Density of ScGaN2 (R-3m) and the biaxial strain in the (0001) plane required for a given value

Which biaxial strain in the (0001) plane gives ScGaN2 (R-3m) a density of 5.55 g/cm³, to a tolerance of 0.01 g/cm³? Runs with PET-OMat-S in UPET settle the question. The settings open to calculation are restricted to -1, -0.5, 0, +0.5 and +1 %.

A first run at -1 % gives 5.64 g/cm³. The last value was too high, and stretching a crystal usually lowers its density. Accordingly, -0.5 % is tried next and yields 5.59 g/cm³.

Linear estimation from the last two runs suggests -0.10 %. Taking the nearest available setting, 0 %, one obtains 5.55 g/cm³. The result meets the target within the tolerance, and the search stops here, after three runs.